One at a time, 13 films with (001) faces that contain oxygen are calculated with PBEsol in VASP until one shows an electron affinity of 4.861 eV, within 0.200 eV. Listed below is the band gap of each candidate, taken from earlier calculations.

| candidate | crystal structure | film | band gap (eV) |
|---|---|---|---|
| Zr2Hf3O10(001) | – | 8 Å, Zr at the surface | 3.01 |
| NaIO4(001) | I4_1/a | 5.9 Å | 2.31 |
| TiGe2O6(001) | C2/c | 5.2 Å | 2.84 |
| La5Bi5Se2O18(001) | – | 10 Å, Se at the surface | 0.15 |
| SnO2(001) | Fd-3m | 8.9 Å | 1.17 |
| HfTiO4(001) | P2_1 | 15.2 Å | 2.48 |
| ZrTiO4(001) | C2/m | 12.9 Å | 3.03 |
| CsReO4(001) | I4_1/amd | 11.0 Å | 4.06 |
| WPbO4(001) | I4_1/a | 6.0 Å | 2.63 |
| Sc2SnS2O3(001) | – | 10 Å, S at the surface | 0.68 |
| ScNbO4(001) | P2/c | 7.6 Å | 2.76 |
| Ge3Sn2O10(001) | – | 7 Å, Sn at the surface | 0.17 |
| Ta2CoO6(001) | P4_2/mnm | 4.5 Å | 0.44 |

Among films with (001) faces that contain oxygen, a larger band gap has mostly gone with a smaller electron affinity in earlier results, and this guides the search. To begin with, Zr2Hf3O10(001) is calculated and yields 2.064 eV. Next, because the value is too low, comes Sc2SnS2O3(001), whose band gap of 0.68 eV is smaller. Its result is 5.689 eV. Linear estimation from the last two results suggests a band gap of about 1.21 eV. Nearest among those left is SnO2(001), with 1.17 eV, which gives 5.221 eV. Too high a result calls for a larger band gap, and NaIO4(001), with 2.31 eV, gives 5.880 eV. For NaIO4(001), the result moved away from the target, against the rule of thumb, so the band gap is evidently not all that counts. The search goes on. With the result above the target, TiGe2O6(001) is chosen for its larger band gap of 2.84 eV. It gives 4.745 eV. The crystal thus meets the target within the tolerance, and the search ended.